Which of 12 lanthanum-doped crystals has a change in volume per atom of 2.3 %, within 0.3 %? We calculate the change in volume per atom for one candidate at a time. Each run uses PBE in the unnamed plane-wave code. Previous calculations provide the distance to the site's neighbours for all candidates. They are listed in the following table.

```
candidate,crystal structure,defect,mean distance to neighbours (Å)
Ba3P4,Fdd2,"La-doped, cell of 28 atoms",3.166
Mg2Zn3O5,R-3m,"La-doped, cell of 40 atoms",2.329
BaSrIn2O5,Cc,"La-doped, cell of 36 atoms",2.671
Ba2SrZr3O9,P4/mmm,"La-doped, cell of 30 atoms",2.931
YScCo4B4,P4/mmm,"La-doped, cell of 40 atoms",2.983
Mg2ZnCdO4,Cm,"La-doped, cell of 32 atoms",2.287
YAl2,cubic Laves,"La-doped, cell of 24 atoms",3.344
Ca2Mg4AsN3,Cm,"La-doped, cell of 30 atoms",2.824
HfB2,P6/mmm,"La-doped, cell of 54 atoms",2.617
Ba3NaRu2O9,P6_3/mmc,"La-doped, cell of 30 atoms",2.908
Lu8Te,P-62m,"La-doped, cell of 27 atoms",3.556
HfO2,P2_1/c,"La-doped, cell of 24 atoms",2.419
```

Earlier results for lanthanum-doped crystals show a trend. Those with a larger distance to the site's neighbours mostly have a smaller change in volume per atom. We use this to choose the next candidate. We begin with La-doped HfO2, which gives 5.9 %. This is too high. So we pick a crystal with a larger distance to the site's neighbours: La-doped Ba3NaRu2O9, with 2.908 Å. It gives −2.4 %. Draw a straight line through the last two points. It meets the target at a distance to the site's neighbours of about 2.631 Å. We take La-doped HfB2, with 2.617 Å, which gives 2.4 %. This crystal meets the tolerance. The search ends after three runs.